The question here is which of 9 crystals that contain bromine has an effective hole mass of 1.4 mₑ, to within 0.1 mₑ. We calculate the effective hole mass for one candidate at a time with rev-vdW-DF2 in CP2K.

The minimum direct gap of each candidate is already known from earlier calculations and is listed below.

```
candidate,minimum direct gap (eV)
K3BaSe2Br (P4/mmm),0.60
PbBrCl (Cmmm),2.86
BaGeBr4 (P4/nmm),2.47
WBr2O2 (Pmma),0.69
BrF3 (Cmc2_1),2.11
Na6BrCl5 (Cmmm),4.75
CaBrCl (Cmmm),4.66
Sr2H2BrCl (P4mm),3.94
SnBrCl (Cmmm),2.06
```

Earlier results for crystals that contain bromine show that those with a larger minimum direct gap mostly have a larger effective hole mass, which guides the choice.

1. The first candidate is K3BaSe2Br, and its effective hole mass comes out as 0.5 mₑ.
2. Since the value is too low, a crystal with a larger minimum direct gap comes next. That is PbBrCl, at 2.86 eV, and it yields 1.2 mₑ.
3. The last two results, taken on a straight line, reach the target at a minimum direct gap of approximately 3.51 eV. The candidate closest to this value is Sr2H2BrCl (3.94 eV), for which the result is 0.8 mₑ.
4. Contrary to the rule of thumb, Sr2H2BrCl takes us further from the target. The minimum direct gap evidently does not decide everything, and we carry on. Since the value is too low, a crystal with a larger minimum direct gap comes next. That is Na6BrCl5, at 4.75 eV, and it yields 1.3 mₑ.

That makes this the crystal we were after, and the search is complete.